# Screening crystals of space group I-4 by their minimum direct gap

Here we search 9 crystals of space group I-4 for one whose minimum direct gap comes to 2.720 eV within 0.070 eV. Calculations with SCAN in VASP 6.6.1 are run for one candidate at a time. Before these calculations, the structures had been relaxed with another method, PBEsol. We do not need to calculate the mean atomic mass, because it is already known for all candidates, and the table lists it.

| candidate | mean atomic mass (u) |
|---|---|
| CsZnPS4 | 51.1 |
| ZnGa2S4 | 47.6 |
| ZnGa2Te4 | 102.2 |
| Si5GeN8 | 23.2 |
| ZnAgPS4 | 47.5 |
| Mg2SiSnAs4 | 61.9 |
| ZnGa2Se4 | 74.4 |
| Ga2CdS4 | 54.3 |
| CaCu2SnSe4 | 75.2 |

Earlier results for crystals of space group I-4 show that those with a higher mean atomic mass mostly have a smaller minimum direct gap. We used this to guide our choice of candidates.

The calculation for ZnGa2S4, the first candidate, gives 2.921 eV.

This is too high, so we next take a crystal with a higher mean atomic mass: CsZnPS4, whose mean atomic mass is 51.1 u. It gives 3.102 eV.

With CsZnPS4, the value went the wrong way, contrary to what the rule of thumb suggests. Evidently the mean atomic mass alone does not decide the outcome. We carry on. We need to bring the value down, so the next crystal should have a higher mean atomic mass. We pick Mg2SiSnAs4 (61.9 u) and get 1.474 eV.

From a linear estimate based on the last two results, a mean atomic mass of about 53.6 u should reach the target. The best match left is Ga2CdS4, at 54.3 u, which gives 2.724 eV.

With this result the crystal meets the requirement, and the search stops.